Looking through crystals of 5 elements for a set value of formation energy

Which of these 11 crystals of 5 elements comes to a formation energy of -1.1916 eV/atom within 0.1000 eV/atom? Candidates are taken one at a time, with PBEsol calculations in GPAW 26.7.0.

From earlier work, the mean nearest-neighbour distance of each candidate is as follows.

```json
[
  {"candidate": "Ga2CuAgTe2Se2", "structure": "C2", "mean nearest-neighbour distance (Å)": 2.4890},
  {"candidate": "BaNaHfNbO6", "structure": "F-43m", "mean nearest-neighbour distance (Å)": 2.1712},
  {"candidate": "ZrHfTiSiS8", "structure": "I-4", "mean nearest-neighbour distance (Å)": 2.2985},
  {"candidate": "AlIn2TlSbAs3", "structure": "Cm", "mean nearest-neighbour distance (Å)": 2.5852},
  {"candidate": "BaSrZrHfO6", "structure": "Cm", "mean nearest-neighbour distance (Å)": 2.1883},
  {"candidate": "Cd2Ge2Bi2AsP", "structure": "P1", "mean nearest-neighbour distance (Å)": 2.5099},
  {"candidate": "GaInCdSiAs4", "structure": "I-4", "mean nearest-neighbour distance (Å)": 2.4466},
  {"candidate": "ScCrFeCoO6", "structure": "R3", "mean nearest-neighbour distance (Å)": 1.9440},
  {"candidate": "ZrHfTiGeO8", "structure": "P222", "mean nearest-neighbour distance (Å)": 1.8907},
  {"candidate": "Ge3Sn2TeSe2S2", "structure": "Cm", "mean nearest-neighbour distance (Å)": 2.6200},
  {"candidate": "ZnCu2GeTeSe3", "structure": "P1", "mean nearest-neighbour distance (Å)": 2.4136}
]
```

Among crystals of 5 elements, a larger mean nearest-neighbour distance has mostly gone with a higher formation energy in earlier results. The search uses this as a guide.

We begin with Ge3Sn2TeSe2S2. Its formation energy is calculated as -0.2817 eV/atom. Since that is too high, GaInCdSiAs4 is run next for its smaller mean nearest-neighbour distance (2.4466 Å). It gives -0.1734 eV/atom. GaInCdSiAs4 went the wrong way, contrary to the rule of thumb. Clearly mean nearest-neighbour distance does not settle the matter on its own, and we carry on. As the result is above the target, the next candidate should have a smaller mean nearest-neighbour distance. BaSrZrHfO6, at 2.1883 Å, comes out at -3.3879 eV/atom. On a straight line through the last two results, the target would lie at a mean nearest-neighbour distance of roughly 2.3648 Å. Among the remaining candidates ZnCu2GeTeSe3 comes closest, with 2.4136 Å. It gives -0.2854 eV/atom. Linear estimate from the last two results: a mean nearest-neighbour distance of about 2.3478 Å. The closest remaining candidate is ZrHfTiSiS8, at 2.2985 Å, which gives -1.1649 eV/atom. This crystal meets the target of -1.1916 eV/atom, so no further candidates need checking.